The question is at which biaxial strain in the (11-20) plane the density of GaN (wurtzite) reaches 6.02 g/cm³, within 0.01 g/cm³. I answer it with Tersoff calculations in LAMMPS 22 Jul 2025. For this check, calculations are possible at 0, +1.2, +2.4 and +3.6 % only, and I cannot add intermediate settings.

Starting point: 0 %, with a result of 6.11 g/cm³. The value so far is too high. Since stretching a crystal usually lowers its density, I moved to +2.4 %, which gave 5.94 g/cm³.

The straight line through the last two results meets the target at about +1.3 %. At +1.2 %, the closest setting, the result is 6.02 g/cm³. That is within tolerance, so I stopped there.